This search goes through 12 crystals of space group C2 that contain oxygen to find one with a Debye temperature of 271.06 K within 10.00 K. The calculations use MACE-MPA-0 in MACE, one crystal at a time.

For all candidates, the mean atomic mass is known in advance. The values are as follows.

```
candidate      mean atomic mass (u)
LaY3Ta2Nb2O16                 50.39
Lu3Y3Ta2O14                   62.61
MgZn3Si4O12                   26.24
LuYSi2O7                      39.28
Al3AsP2O12                    22.77
Si2GeO6                       24.98
WSi3O8                        33.01
Zn2HgO3                       63.22
TaNb3Ga4O16                   41.44
Mg3ZnSi4O12                   22.13
SrCdAg4O4                     69.55
SiGeS2O2                      32.81
```

In earlier results for crystals of space group C2 that contain oxygen, crystals with a higher mean atomic mass were mostly found to have a lower Debye temperature. This is taken into account when selecting the next candidate.

For Lu3Y3Ta2O14, the first crystal calculated, the result is 452.90 K. To bring the value down, we go to a higher mean atomic mass. The candidate SrCdAg4O4, at 69.55 u, gives 143.17 K. A straight line through the last two results places the target at a mean atomic mass of about 66.68 u. The closest remaining candidate is Zn2HgO3 (63.22 u), which gives 271.14 K. Since this is within the tolerance of the target, no further crystals need to be examined.